This search runs through 14 crystals of space group R3m to find a minimum direct gap of 2.554 eV, allowing 0.100 eV. Calculations with revTPSS in VASP are done for one crystal at a time. All structures had been relaxed with PBE before these calculations.

The candidates and their known mean atomic masses are listed here.

| candidate | mean atomic mass (u) |
|---|---|
| Si2GeN4 | 26.4 |
| Ca2ClF3 | 28.8 |
| Cd6HgTe7 | 126.3 |
| SiGe3 | 61.5 |
| RbK3Te4Se | 88.0 |
| ZnCdTe2 | 108.2 |
| BaHfNCl | 91.3 |
| Al4SbAs2P | 51.3 |
| ZnBe3Se3S | 45.2 |
| Al4GaSb5 | 78.6 |
| MgZn4Se2S3 | 54.0 |
| BaCaSO | 56.4 |
| Mg2Zn3Se2S3 | 49.9 |
| Al3Ga2AsP4 | 41.9 |

Earlier results for crystals of space group R3m show that those with a higher mean atomic mass mostly have a smaller minimum direct gap. This guides the choice.

The calculation for Al4GaSb5, the first candidate, yields 0.667 eV.

The value lies below the target. Next comes Al3Ga2AsP4, which has a lower mean atomic mass, namely 41.9 u, and gives 1.554 eV.

This is too low, so a crystal with a lower mean atomic mass is next: Si2GeN4, with 26.4 u. It gives 2.623 eV.

The search is complete. This crystal is the one that was looked for.